Task for MgGeO3 (C2/m): tune the thickness of a film with (001) faces until the mean nearest-neighbour distance hits 1.8019 Å, within 0.0006 Å. All runs use PBE in the unnamed plane-wave code. We can run the calculations only at 5.7, 11.5, 17.2 and 22.9 Å.

We begin with 22.9 Å, which yields 1.8148 Å.

At the extreme setting tried first, the value is too high, so only one direction is open. The next run takes 11.5 Å and returns 1.8094 Å.

The trend is right but the step too small. We push on to 5.7 Å and obtain 1.8020 Å.

The result falls within the tolerance, and the search ends.

Below, every run from this note appears in the order of execution.

\begin{tabular}{lr}
\hline
thickness (Å) & mean nearest-neighbour distance (Å) \\
\hline
22.9 & 1.8148 \\
11.5 & 1.8094 \\
5.7 & 1.8020 \\
\hline
\end{tabular}